We want the share of Zn replaced by Cd at which the lattice parameter c of MgZn2O3 (Cm) comes to 5.457 Å, give or take 0.020 Å, and we are finding it with LDA in VASP. The available settings are 0, 25, 50, 75 and 100 %, and nothing in between can be run.

Starting from 25 %, we get 5.207 Å.

Since the value is too low and one run can't show the direction, we checked 75 % as well, which gives 5.451 Å. With that inside the tolerance, we can stop. The search used two runs altogether.